To find the strain along [11-20] under uniaxial stress at which MgZnO2 (P-3m1) has a volume per atom of 9.48 Å³ (within 0.01 Å³), I did a series of PBEsol runs with the unnamed plane-wave code. The calculations can only be run at -2.4, -1.2, 0, +1.2 and +2.4 %.

A first calculation at 0 % came out at 9.53 Å³. Because stretching a crystal usually gives it more volume, a value that is too high tells you which side of the range to search. I therefore went to -1.2 % and got 9.48 Å³. That falls within the tolerance, so no further runs were needed.